# Matching a required shear modulus within crystals that contain silicon

The search covers 9 crystals that contain silicon. Shear modulus is calculated successively with rigid-ion Morse in LAMMPS until a value within 3.00 GPa of 52.94 GPa is found. Table: volume per atom per candidate, from earlier calculations.

| candidate | structure | volume per atom (Å³) |
|---|---|---|
| TiZnNi3SiO8 | R3m | 10.04 |
| Mg4ZrSiO8 | C2/m | 11.11 |
| SiSn3O8 | C2/m | 10.99 |
| ZrSiO4 | Cmmm | 10.52 |
| MgZnSi2GeO8 | Cm | 10.35 |
| TiSiGe2O8 | Pmmn | 9.39 |
| Mg4SiGe2SnO12 | P1 | 11.22 |
| Ca2SiGeO6 | Fm-3m | 10.08 |
| ZrSi2GeO8 | C2 | 16.11 |

Among crystals that contain silicon, a larger volume per atom has mostly gone with a lower shear modulus in earlier results, and the search uses this. For SiSn3O8, the first candidate, the calculation gives 119.75 GPa. The result exceeds the target. The next choice, Mg4SiGe2SnO12, has a larger volume per atom of 11.22 Å³ and gives 53.86 GPa. The crystal sought has been found, after two runs.